### Selection of a crystal from crystals of space group Pmmn by its volume per atom

The question is which of 9 crystals of space group Pmmn has a volume per atom of 15.273 Å³, within 0.500 Å³. The volume per atom is calculated with MACE-MPA-0+D3(BJ) in MACE 0.3.16, one candidate at a time.

The table lists the known mean atomic mass of each candidate.

```
candidate  mean atomic mass (u)
Nb2O5                     37.97
CsRbO2                    62.59
Ta2O5                     63.13
ZrNCl                     46.89
WMoSe4                    99.28
AlClO                     26.14
ScInN2                    46.95
Cs3AuGe4                 110.78
V2O5                      25.98
```

For crystals of space group Pmmn, earlier results link the mean atomic mass to the volume per atom. A higher mean atomic mass mostly means a larger volume per atom. Candidates are chosen accordingly.

Cs3AuGe4 is calculated first. It gives 35.935 Å³.

Too high. The next pick is AlClO, whose mean atomic mass is lower, at 26.14 u. It gives 15.488 Å³.

This is the crystal looked for. The search concludes.